To find the biaxial strain in the (0001) plane that brings the density of TaFeP2I2 (P-6m2) to 7.605 g/cm³ within 0.020 g/cm³, a series of PBE+D3(BJ) calculations was run in VASP. Calculations are, however, available only at -1.6, -0.8, 0, +0.8 and +1.6 %, so the answer must be drawn from these settings alone.

The first run, at 0 %, gives 7.503 g/cm³. -1.6 % is the setting taken next. The reasoning is straightforward: the value is at present too low, and stretching a crystal usually lowers its density. At -1.6 % the calculation gives 7.735 g/cm³. Drawing a straight line through the two most recent results, one expects the target at roughly -0.70 %. At -0.8 %, the nearest available setting, the value is 7.617 g/cm³. The target of 7.605 g/cm³ is thereby met to within the tolerance, and the search stops here.